The question is which pressure brings the lattice parameter a of AlGaIn2P4 (R3m) to 3.998 Å, within 0.002 Å. It is answered by r2SCAN calculations carried out with VASP. Runs are available at 0, 1, 2 and 3 GPa and at no intermediate or further settings.

The run at 0 GPa is the first and gives 4.017 Å. The result so far is too high. Since pressure usually shortens the lattice parameters, the next run used 2 GPa, which gave 3.983 Å. The straight line through the two most recent results crosses the target at about 1.1 GPa. At 1 GPa, the nearest setting available, the result is 3.999 Å. The result is within the tolerance, which ends the search. In total, three runs were needed.

The table below lists all runs described above in the order in which they were carried out.

| pressure (GPa) | a (Å) |
|---|---|
| 0 | 4.017 |
| 2 | 3.983 |
| 1 | 3.999 |